Finding the pressure that gives TaSbO5 (I4mm) a chosen lattice parameter a

The question here is at which pressure the lattice parameter a of TaSbO5 (I4mm) reaches 5.2710 Å, within 0.0010 Å. I answered it with PBEsol calculations in VASP 6.6.1. We were limited to runs at 0, 2.5, 5, 7.5 and 10 GPa.

A first run is made at 0 GPa. It gives 5.2979 Å. So far the result is too high. Since pressure usually shortens the lattice parameters, the next setting should be 5 GPa. The run with 5 GPa gives 5.2767 Å. Following a straight line through the last two points, the target lies near 6.3 GPa. The next run is therefore at 7.5 GPa. It gives 5.2705 Å. This result is within the tolerance of the target. The search ends here.